Among 13 crystals that contain sulfur, we seek one with an effective electron mass of 0.14 mₑ ± 0.03 mₑ, computing candidates in turn with rev-vdW-DF2 using VASP.

The band gap of each candidate is known from earlier calculations, as listed below.

| candidate | band gap (eV) |
|---|---|
| HS (P4_12_12) | 3.3 |
| AsS (P2_1/c) | 1.3 |
| BiSb5Te3Se4S2 (P1) | 0.4 |
| Sn3SO6 (Cmcm) | 2.5 |
| ZrPt2S6 (P-31m) | 0.9 |
| Hg2SO4 (P2/c) | 1.8 |
| GeS (Cmcm) | 0.4 |
| GeSnS2 (Pma2) | 0.6 |
| WMoSeS3 (R3m) | 0.7 |
| GaInS2 (P3m1) | 0.8 |
| Ge7SnSe6S2 (Pm) | 0.6 |
| Ge4Se3S (Cm) | 0.7 |
| SbAsS2I2 (Pmc2_1) | 1.3 |

Among crystals that contain sulfur, a larger band gap has mostly gone with a larger effective electron mass in earlier results, and this guides the search.

Hg2SO4 is tried first, with an effective electron mass of 0.37 mₑ. The value is too high. AsS, with a smaller band gap (1.3 eV), gives 0.75 mₑ. Contrary to the rule of thumb, AsS moved the result away from the target. The band gap alone does not decide, and the search goes on. Since the value lies above the target, we turn to BiSb5Te3Se4S2, whose band gap is smaller at 0.4 eV. It gives 0.13 mₑ. This crystal fulfils the requirement, and the search is complete after three runs.